## Finding the thickness of a film with (001) faces that gives AgCl (rock salt) a target electron affinity

For AgCl (rock salt), we search for the thickness of a film with (001) faces that gives an electron affinity of 4.44 eV within 0.01 eV, using PBE in GPAW 26.7.0. The data set contains runs at 8.4, 11.2, 14 and 16.9 Å only.

Starting at 16.9 Å, the calculation gives 4.54 eV. A value that is too high at the outermost setting leaves only one direction open. The search therefore tries 11.2 Å next and obtains 4.51 eV. The direction is right but the step is too small. A run further on, at 8.4 Å, gives 4.44 eV. The target, 4.44 eV, is reached within the tolerance, and the search stops.

The table below lists every run described above, in the order we made them.

```
thickness (Å)  electron affinity (eV)
16.9                             4.54
11.2                             4.51
8.4                              4.44
```